**Looking through films that contain germanium for a target value of band gap**

Question: which of 9 films that contain germanium has a band gap of 0.20 eV, within 0.03 eV? The band gap is calculated for one candidate at a time, with PBEsol in the unnamed plane-wave code. From previous calculations, the mean nearest-neighbour distance of each candidate is listed below.

```
candidate        crystal structure                    film  mean nearest-neighbour distance (Å)
BaMgCdGe2(100)                   –  9 Å, Cd at the surface                                2.801
Cu2GeTeS2(100)                Imm2                   7.8 Å                                2.276
LiFe6Ge4(10-11)               R-3m                   8.4 Å                                2.394
GeSnTe2(11-20)                 R3m                   4.3 Å                                2.832
ZrGeO4(010)                   Cmmm                  10.0 Å                                1.944
GdYGe2(010)                   Amm2                   4.3 Å                                2.726
Sr2LiGe3(010)                 Pnnm                  11.7 Å                                2.782
TiGeO4(010)                   Cmmm                  12.9 Å                                1.863
Cu2GeS3(100)                  Imm2                   3.7 Å                                2.181
```

For films that contain germanium, earlier results link a larger mean nearest-neighbour distance with a smaller band gap in most cases. Candidates are picked with this in mind.

1. Run 1 is GdYGe2(010). Result: 0.00 eV.
2. The result lies below the target. The next candidate therefore has a smaller mean nearest-neighbour distance: LiFe6Ge4(10-11), at 2.394 Å, which gives 0.00 eV.
3. The result is below target. Next comes Cu2GeTeS2(100), whose mean nearest-neighbour distance is smaller at 2.276 Å, and it gives 0.19 eV.

It meets the target of 0.20 eV. This is the crystal sought.